For BaSr2P2O8 (R-3m), the question is which biaxial strain in the (0001) plane gives a band gap of 4.599 eV, to within 0.020 eV. It is answered with LDA calculations in Quantum ESPRESSO. Before the calculations, the structures were relaxed using PBE. The choice of setting is confined to 0, +1.5, +3 and +4.5 %.

Starting at 0 % gives 5.099 eV. Too high at the first, end-of-range setting. That leaves settings on one side only. The next, +3 %, gives 4.785 eV. A linear estimate from the last two runs puts the target near +4.8 %. The closest setting available, +4.5 %, gives 4.609 eV. This is within the tolerance, so the search ends.